Among 12 crystals that contain beryllium, a crystal with a band gap of 3.518 eV, within 0.300 eV, is sought. Candidates are calculated one after another with r2SCAN, using Quantum ESPRESSO. The underlying structures are those obtained from an earlier relaxation with PBEsol. The table below gives the known mean atomic mass of every candidate.

| candidate | mean atomic mass (u) |
|---|---|
| BeO (zinc blende) | 13 |
| Be3Al (P-6m2) | 14 |
| BePd (CsCl type) | 58 |
| MgBeHgS3 (P3m1) | 55 |
| BeO (rock salt) | 13 |
| ZnBeS2 (P3m1) | 35 |
| MgBe2N2 (P-3m1) | 14 |
| BeH2 (P3_121) | 4 |
| BeNi (CsCl type) | 34 |
| BeCo (CsCl type) | 34 |
| ZnBeO2 (Pmn2_1) | 27 |
| BeS (zinc blende) | 21 |

In earlier results for crystals that contain beryllium, the mean atomic masses and band gaps mostly move in opposite directions: a higher mean atomic mass goes with a smaller band gap. The search draws on this. Beginning with BeO (rock salt), the calculation yields a band gap of 9.316 eV. To bring the result down, a candidate with a higher mean atomic mass is needed. The next calculation is for ZnBeS2, with a mean atomic mass of 35 u, and gives 3.573 eV. This satisfies the tolerance, so the crystal is the one sought. The search required two runs in total.